I sought the pressure at which the density of Sb2Te3 (R-3m) comes to 6.75 g/cm³ with a tolerance of 0.03 g/cm³, running PBE+D3(BJ) calculations in VASP at several settings. Calculations are available only at the following settings: 0, 1, 2 and 4 GPa.

The run at 0 GPa, with which I began, gives 6.61 g/cm³. It is known that pressure raises the density. With the current value too low, this points me towards 1 GPa, where the result is 6.76 g/cm³. This meets the target of 6.75 g/cm³ within the tolerance, which concludes the search.